## Minimum direct gap of WMoS4 (single layer) as a function of strain along a shortest lattice vector under uniaxial stress

The aim is to find the strain along a shortest lattice vector under uniaxial stress at which the minimum direct gap of WMoS4 (single layer) reaches 2.024 eV, within 0.006 eV. This is determined by calculations with LAK in VASP 6.6.1. Structural relaxation preceded these calculations and was performed with PBEsol. Calculations can be carried out only at the following settings: -2, -1, 0, +1 and +2 %.

A first calculation at 0 % gives a value of 1.995 eV. The value lies below the target. To establish the direction, a second run is made at -1 %, with the result 2.021 eV. This result lies within the tolerance, and the search ended.